For MgZnO2 (P4/mmm), the biaxial strain in the (110) plane that gives a basal-plane lattice thermal conductivity at 300 K of 15.07 W/(m K), within 0.40 W/(m K), is sought with PBEsol calculations in GPAW. Runs can be made at 0, +0.8, +1.6 and +2.4 % and at no other settings.

Starting at +0.8 % gives 16.31 W/(m K).

Too high so far. With a single run the direction is unknown, so 0 % is tried next: 18.60 W/(m K).

The last two runs, joined by a straight line, point to about +1.23 %. +1.6 % is the closest available and gives 14.38 W/(m K).

No setting meets the target of 15.07 W/(m K). It lies between the results of the neighbouring settings +0.8 % and +1.6 %, but neither is within tolerance. The closest is +1.6 %, at 14.38 W/(m K). A straight line between the two results reaches the target at about +1.31 %.